Selection of a crystal with a target maximum zone-centre phonon frequency without LO shift from crystals of four elements

Among 12 crystals of four elements, the one with a maximum zone-centre phonon frequency without LO shift of 804 cm⁻¹, within 30 cm⁻¹, is sought. The maximum zone-centre phonon frequency without LO shift is calculated with MACE-MPA-0 in MACE for one candidate at a time. Earlier calculations provide the mean nearest-neighbour distance for each candidate. These values are collected below.

| candidate | structure | mean nearest-neighbour distance (Å) |
|---|---|---|
| Ga2In2SbP3 | Amm2 | 2.50 |
| Sr2HfPbO6 | C2/m | 2.18 |
| TaInSi2O8 | I-4m2 | 1.72 |
| Sc2FeGe2Sn4 | I4/mmm | 2.67 |
| KYHf2Se6 | Amm2 | 2.73 |
| ZnPbSeS | R3m | 2.54 |
| AlGa7As7P | Cm | 2.46 |
| YScGa2O6 | P2_1/c | 1.93 |
| InCuH2O2 | P-4m2 | 1.49 |
| KLiNb2O6 | R32 | 2.10 |
| HfSi2GeO8 | P3 | 1.67 |
| RbVCuN2 | P-4m2 | 2.19 |

Earlier results for crystals of four elements show that those with a larger mean nearest-neighbour distance mostly have a lower maximum zone-centre phonon frequency without LO shift. This is used to guide the choice of candidates.

For HfSi2GeO8, the first candidate, the calculated maximum zone-centre phonon frequency without LO shift is 1098 cm⁻¹.

This result is above the target, so a crystal with a larger mean nearest-neighbour distance is taken next: TaInSi2O8, whose mean nearest-neighbour distance is 1.72 Å. It gives 978 cm⁻¹.

A larger mean nearest-neighbour distance is sought in the next candidate because the last result lies above the target. This leads to YScGa2O6, with 1.93 Å, which gives 666 cm⁻¹.

The search was ended at this stage. According to the guiding rule and the values computed so far, a mean nearest-neighbour distance between 1.72 Å and 1.93 Å would be required. None of the untried candidates has a mean nearest-neighbour distance in that range. The closest value, 666 cm⁻¹, was obtained for YScGa2O6.